**A crystal with a chosen surface energy among films with (11-20) faces**

There are 11 films with (11-20) faces to choose from. We want one with a surface energy of 3.8 J/m², give or take 0.1 J/m². We calculate one candidate at a time with PBEsol in the unnamed plane-wave code.

For each candidate, the mean nearest-neighbour distance is already known from earlier calculations. The table shows these values.

\begin{tabular}{lrrr}
\hline
candidate & crystal structure & film & mean nearest-neighbour distance (Å) \\
\hline
Ga2InB2Sb5(11-20) & R3m & 4.1 Å & 2.38 \\
SiC(11-20) & R3m & 7.7 Å & 1.75 \\
Ga2In3As5(11-20) & R3m & 6.3 Å & 2.52 \\
WN2(11-20) & P-6m2 & 4.3 Å & 1.55 \\
Al2GaSb3(11-20) & P3m1 & 10.9 Å & 2.64 \\
HfSiC2(11-20) & R3m & 9.8 Å & 1.93 \\
Ga4InAs5(11-20) & R3m & 8.1 Å & 2.45 \\
Y2ZnNiO6(11-20) & R-3 & 8.1 Å & 1.94 \\
Zr2CS(11-20) & P6\_3/mmc & 6.8 Å & 2.31 \\
FeCo2Ni4(11-20) & R-3m & 3.7 Å & 2.32 \\
Ni6Pt(11-20) & R-3m & 3.8 Å & 2.34 \\
\hline
\end{tabular}

I used a trend from earlier results for films with (11-20) faces. In these, a larger mean nearest-neighbour distance mostly comes with a lower surface energy.

Our first candidate is SiC(11-20), with a calculated surface energy of 2.9 J/m². The value is too low, so the next crystal needs a smaller mean nearest-neighbour distance. We try WN2(11-20) (1.55 Å) and get 3.7 J/m². This is within the tolerance. So this crystal is the one, found after two runs.